The question is which of 11 films with (010) faces has a surface energy of 2.033 J/m², within 0.090 J/m². The surface energy is calculated with LDA in CP2K, one candidate at a time.

For reference, the table gives the mean nearest-neighbour distance of all candidates. The numbers are from earlier calculations.

```
candidate,crystal structure,film,mean nearest-neighbour distance (Å)
ZnCdSe2(010),Pmc2_1,7.2 Å,2.464
Ti4CN3(010),C2/m,6.0 Å,1.983
YSc2N3(010),Immm,6.9 Å,2.218
Ge2SnN4(010),P2_1/m,4.8 Å,1.801
Sn3Te2Se(010),C2/m,6.6 Å,2.960
CoNi3Si2(010),P2_1/m,5.5 Å,2.256
GaIn2P3(010),Imm2,12.1 Å,2.409
Cd2HgTe2S(010),Imm2,4.5 Å,2.598
Al2GaAs2P(010),Imm2,17.8 Å,2.374
Al3Ni(010),C2/m,8.3 Å,2.490
NiSb2(010),Pnnm,9.4 Å,2.469
```

Earlier results for films with (010) faces show a trend. Those with a larger mean nearest-neighbour distance mostly have a lower surface energy. This trend guides the choice of candidates.

The search starts with Al2GaAs2P(010). The result is 0.962 J/m². The value is too low. The next crystal, Ti4CN3(010), has a smaller mean nearest-neighbour distance of 1.983 Å. The result is 3.581 J/m². The last two results, joined by a straight line, suggest a mean nearest-neighbour distance of about 2.214 Å. YSc2N3(010) is nearest among those left, at 2.218 Å. It gives 1.391 J/m². The search stops with no crystal found. To fit, a crystal would need a mean nearest-neighbour distance of at least 1.983 Å and at most 2.218 Å. This follows from the results of three runs and from the rule used to pick candidates. No remaining candidate has such a mean nearest-neighbour distance. The nearest value came from YSc2N3(010), which has 1.391 J/m².